## Search among crystals that contain magnesium for a target formation energy

The question is which of 13 crystals that contain magnesium has a formation energy equal to -0.667 eV/atom to within 0.090 eV/atom. Candidates are calculated one after another with r2SCAN, using GPAW. Candidates and their known mean atomic mass:

```
candidate      structure  mean atomic mass (u)
Mg2AlCuSe4         I-42m                    57
Mg3CoF8             C2/m                    24
MgMn6Ge6          P6/mmm                    61
Mg5HgO6           P4/mmm                    35
MgCd5S6               Cm                    65
Mg2TeS              P3m1                    52
MgPbS2            I4/mcm                    74
Mg4Te3Se           P-43m                    70
Ca2Mg4Bi3P          P3m1                    84
Mg2Ge2Te3SeS2         Cm                    72
Mg3Zn3Se5S            Cm                    58
Mg6TeSeO12           R-3                    27
MgZnAu6           P4/mmm                   159
```

Selection rule, valid for crystals that contain magnesium: a higher mean atomic mass mostly indicates a higher formation energy, according to earlier results. Starting with Mg3Zn3Se5S, the calculation yields a formation energy of -1.158 eV/atom. To raise the result, MgPbS2 is chosen, whose mean atomic mass is higher (74 u). Its value is -1.007 eV/atom. The value is too low. Ca2Mg4Bi3P, with its higher mean atomic mass of 84 u, is calculated next and yields -0.768 eV/atom. Since the value falls short of the target, the search moves to a higher mean atomic mass. MgZnAu6, at 159 u, gives -0.256 eV/atom. Search terminated without result. From the results so far and the search rule, the sought crystal should have a mean atomic mass between 84 u and 159 u. None of the untried candidates falls in this interval. Closest value obtained: -0.768 eV/atom, for Ca2Mg4Bi3P.